Finding the pressure at which GeSnO3 (Amm2) reaches a target band gap

For GeSnO3 (Amm2), the pressure is sought at which the band gap comes to 2.0 eV, with a tolerance of 0.1 eV. Each run is an rSCAN calculation in VASP. All calculations start from structures relaxed beforehand with PBE. Calculations are available only at 0, 2.5, 5 and 7.5 GPa.

A first calculation at 2.5 GPa yields 1.7 eV. Since the result is too low and its dependence on the setting is not yet known, a second run follows at 7.5 GPa. It yields 2.2 eV.

A linear estimate from the last two runs places the target near 5.5 GPa. The closest setting that can be used is 5 GPa, and it yields 2.0 eV. This meets the target 2.0 eV within the tolerance, and no further run is needed.

For reference, the runs described above are listed below in the sequence in which they were made.

| pressure (GPa) | band gap (eV) |
|---|---|
| 2.5 | 1.7 |
| 7.5 | 2.2 |
| 5 | 2.0 |